Here we search 15 scandium vacancies for one with a defect formation energy of 14.6 eV, with a tolerance of 0.5 eV. Each step is a PBEsol calculation in the unnamed plane-wave code for a single candidate.

The following table collects the outward shift of the neighbours of each candidate from earlier calculations.

| candidate | crystal structure | defect | mean outward shift of neighbours (Å) |
|---|---|---|---|
| Sc2GaInN4 | R-3m | Sc vacancy, cell of 31 atoms | 0.12 |
| Sc3AlIn2N6 | P31m | Sc vacancy, cell of 35 atoms | 0.16 |
| ScAlN2 | P4/mmm | Sc vacancy, cell of 31 atoms | 0.04 |
| ScPd6Sb | P4/mmm | Sc vacancy, cell of 31 atoms | -0.02 |
| Sc3TiN4 | Pm-3m | Sc vacancy, cell of 31 atoms | 0.08 |
| Sc6In2O | Fm-3m | Sc vacancy, cell of 35 atoms | 0.06 |
| ScTaO4 | P2/c | Sc vacancy, cell of 23 atoms | 0.13 |
| ScAlO3 | R3c | Sc vacancy, cell of 39 atoms | 0.18 |
| ScAs | rock salt | Sc vacancy, cell of 31 atoms | -0.02 |
| Sc5As4Se | I4/m | Sc vacancy (next to 4 As and 2 Se), cell of 29 atoms | -0.02 |
| LaScPd6 | P4/mmm | Sc vacancy, cell of 31 atoms | -0.03 |
| Sc6GaTe2 | P-62m | Sc vacancy (12-fold site), cell of 26 atoms | -0.14 |
| ScGaIn2O6 | R3 | Sc vacancy, cell of 39 atoms | 0.17 |
| Sc2Si2O7 | C2/m | Sc vacancy, cell of 32 atoms | 0.40 |
| ScN | rock salt | Sc vacancy, cell of 31 atoms | 0.13 |

A useful pattern from earlier results: among scandium vacancies, a larger outward shift of the neighbours mostly comes with a higher defect formation energy. We will use this as a guide. We start with the Sc vacancy in Sc2GaInN4. The calculation gives 9.0 eV. To bring the value up toward the target, we try the Sc vacancy in ScAlO3, with a larger outward shift of the neighbours of 0.18 Å. The result is 13.1 eV. Too low. The next candidate should have a larger outward shift of the neighbours, so we take the Sc vacancy in Sc2Si2O7, at 0.40 Å, and get 14.4 eV. This lies within the tolerance, so the search ends with this crystal.